Picking out a crystal with the right change in volume per atom from bismuth-doped crystals that contain tin

Among 15 bismuth-doped crystals that contain tin, we look for one whose change in volume per atom comes to 1.04 %, allowing 0.10 % either way. We calculate the change in volume per atom with PET-OMAD-S in UPET 0.3.1, one crystal at a time.

Here are the candidates together with their distances to the site's neighbours, taken from earlier calculations.

```json
[
  {"candidate": "Si5Ge6Sn", "crystal structure": "Pmm2", "defect": "Bi-doped, cell of 24 atoms", "mean distance to neighbours (Å)": 2.757},
  {"candidate": "Ti2Sn", "crystal structure": "P6_3/mmc", "defect": "Bi-doped, cell of 36 atoms", "mean distance to neighbours (Å)": 2.934},
  {"candidate": "Si9Sn5", "crystal structure": "R3m", "defect": "Bi-doped, cell of 42 atoms", "mean distance to neighbours (Å)": 2.745},
  {"candidate": "Si2Ge3Sn", "crystal structure": "P3m1", "defect": "Bi-doped, cell of 24 atoms", "mean distance to neighbours (Å)": 2.739},
  {"candidate": "GeSn4Te4Se", "crystal structure": "Cm", "defect": "Bi-doped, cell of 30 atoms", "mean distance to neighbours (Å)": 3.136},
  {"candidate": "Si4Ge3Sn", "crystal structure": "R3m", "defect": "Bi-doped, cell of 32 atoms", "mean distance to neighbours (Å)": 2.664},
  {"candidate": "Si3Ge6Sn", "crystal structure": "R3m", "defect": "Bi-doped, cell of 30 atoms", "mean distance to neighbours (Å)": 2.721},
  {"candidate": "Si3GeSn", "crystal structure": "Cm", "defect": "Bi-doped, cell of 30 atoms", "mean distance to neighbours (Å)": 2.682},
  {"candidate": "Si3Sn", "crystal structure": "C2/m", "defect": "Bi-doped, cell of 32 atoms", "mean distance to neighbours (Å)": 2.719},
  {"candidate": "SnPbTeSe", "crystal structure": "R3m", "defect": "Bi-doped, cell of 28 atoms", "mean distance to neighbours (Å)": 3.125},
  {"candidate": "SnPb3Te4", "crystal structure": "R3m", "defect": "Bi-doped, cell of 32 atoms", "mean distance to neighbours (Å)": 3.192},
  {"candidate": "CdSnSb2", "crystal structure": "R3m", "defect": "Bi-doped, cell of 28 atoms", "mean distance to neighbours (Å)": 3.010},
  {"candidate": "SnPbSeS", "crystal structure": "R3m", "defect": "Bi-doped, cell of 28 atoms", "mean distance to neighbours (Å)": 2.904},
  {"candidate": "IrSn2", "crystal structure": "fluorite", "defect": "Bi-doped, cell of 24 atoms", "mean distance to neighbours (Å)": 2.797},
  {"candidate": "CdCu2SnSe4", "crystal structure": "I-42m", "defect": "Bi-doped, cell of 32 atoms", "mean distance to neighbours (Å)": 2.759}
]
```

Earlier calculations on bismuth-doped crystals that contain tin show a trend that guides our choice: crystals of this kind with a larger distance to the site's neighbours mostly have a smaller change in volume per atom.

1. We start with Bi-doped Si9Sn5, whose change in volume per atom comes out as 0.81 %.
2. Since the value is too low, a crystal with a smaller distance to the site's neighbours is chosen next. This is Bi-doped Si3Sn, with 2.719 Å, and it gives 0.79 %.
3. The result for Bi-doped Si3Sn moved away from the target, against the rule of thumb. So the distance to the site's neighbours is not all that matters here. We continue the search. Since the value is too low, a crystal with a smaller distance to the site's neighbours is chosen next. This is Bi-doped Si3GeSn, with 2.682 Å, and it gives 0.99 %.

This matches the target of 1.04 %, so this crystal is the one we were looking for. The search took three runs.